At which pressure does the density of GeSnTeS (P4/mmm) reach 5.69 g/cm³, give or take 0.02 g/cm³? Calculations with PBE in ABINIT can answer that. The choice is limited to the settings that can actually be calculated, namely 0, 1, 2 and 3 GPa.

We start at 0 GPa and get 5.49 g/cm³.

With the current value too low, we can use a simple physical fact. Pressure raises the density. Following this, the search moves to 2 GPa and obtains 5.70 g/cm³. This is close enough to the target of 5.69 g/cm³, and the search stops.